In this section I look for the pressure that brings the lattice parameter b of ScSn2BiO6 (Imm2) to 8.1105 Å, within 0.0050 Å, with calculations done in MACE at the MACE-MPA-0+D3(BJ) level. Only the settings 0, 2, 4 and 6 GPa were available for the runs.

The first run, at 0 GPa, gives 8.2162 Å. Physics gives a clear hint here: pressure usually shortens the lattice parameters. With the value too high, the next setting to try was 4 GPa, and it produced 8.1435 Å.

A linear estimate from the last two runs puts the target near 5.8 GPa, so I chose the nearest available setting, 6 GPa, where the result is 8.1137 Å. Since this result lies within the tolerance, the search was complete after three runs.